Adjusting the shear strain between [001] and [110] to obtain a chosen band gap for SiC (zinc blende)

This study searches for the shear strain between [001] and [110] that brings the band gap of SiC (zinc blende) to 2.76 eV, to within 0.02 eV, using PBE0 calculations in VASP 6.6.1. The calculations start from structures that had previously been relaxed with PBEsol. Runs can be performed at 0, +1.8, +3.6 and +5.4 %, and at no settings in between.

The first run, at 0 %, gives 2.98 eV.

The opening run sat at one end of the available settings, and the value it produced was too high. The remaining candidates all lie on one side, so +3.6 % comes next. Its result is 2.77 eV.

This meets the target of 2.76 eV within the tolerance, so the search stops after two runs.